Runs with PET-OMAD-S in UPET determine at which pressure the volume per atom of CdSe (zinc blende) comes to 26.661 Å³, within 0.200 Å³. The available settings are limited to 0, 2, 4, 6 and 8 GPa.

A first run at 0 GPa gives 28.147 Å³. The value so far is too high. Since pressure lowers the volume per atom, the next setting is 2 GPa, which gives 27.154 Å³.

Continuing in the same direction, a run at 6 GPa gives 25.628 Å³. Fitting a straight line to the last two runs puts the target near 3.3 GPa. At 4 GPa, the nearest available setting, the result is 26.333 Å³. Settings 2 GPa and 4 GPa are neighbours, and their results lie on either side of the target, 26.661 Å³. Neither is within tolerance, so no setting qualifies. The closest result is 26.333 Å³, for 4 GPa, and a straight line between the two reaches the target at about 3.2 GPa.